At what strain along [100] under uniaxial stress is the uniaxial stress of Y3Sc2InN6 (P2/m) equal to 1.9 GPa, within 0.4 GPa? PBE calculations in CP2K give the answer. The search is limited to -1.5, -0.75, +0.75 and +1.5 %, as runs at other settings are not possible.

The search starts at +1.5 %, with a result of 3.9 GPa.

The current value is too high. It is known that more stretching needs more tensile stress. This points to +0.75 %, and the run there gives 1.9 GPa.

That result is close enough to 1.9 GPa. The search stops after two runs.